**Matching a set density among crystals that contain nitrogen**

Among 16 crystals that contain nitrogen, one with a density of 3.4 g/cm³, within 0.3 g/cm³, is sought. Each candidate gets its own rSCAN calculation in VASP 6.6.1. The mean atomic mass is already known for every candidate and is listed below.

```
candidate     structure  mean atomic mass (u)
Nb3MoN4           P-6m2                    54
AlGaAsN            Pmm2                    46
ScAlN2             R-3m                    25
TiNb4C2N3         P-6m2                    49
AlIn2Sb2N         I-4m2                    86
BN          zinc blende                    12
ScNbBr2N2         P-6m2                    54
TiWN2             P-6m2                    65
In7As2P3N2         Imm2                    77
CrMo7N8            P3m1                    52
Hf2CN              R-3m                    96
HgSiPN             P3m1                    68
Zr3N4             Fd-3m                    47
Hf5N5O2            C2/m                    83
VN            NiAs type                    32
Nb4WC2N3          P-6m2                    62
```

Among crystals that contain nitrogen, a higher mean atomic mass has mostly gone with a higher density in earlier results, so that guides which candidate to try.

The search begins with HgSiPN, whose density is 6.6 g/cm³. Since the value is too high, AlGaAsN is tried next for its lower mean atomic mass of 46 u. It gives 4.8 g/cm³. A straight line through the last two results puts the target at a mean atomic mass of about 29 u. Of those left, VN comes nearest (32 u) and gives 6.3 g/cm³. Contrary to the rule of thumb, VN moved away from the target, so the mean atomic mass is not all that matters. The search continues. Since the value is too high, BN is tried next for its lower mean atomic mass of 12 u. It gives 3.5 g/cm³. Close enough to 3.4 g/cm³, so this crystal is the one looked for.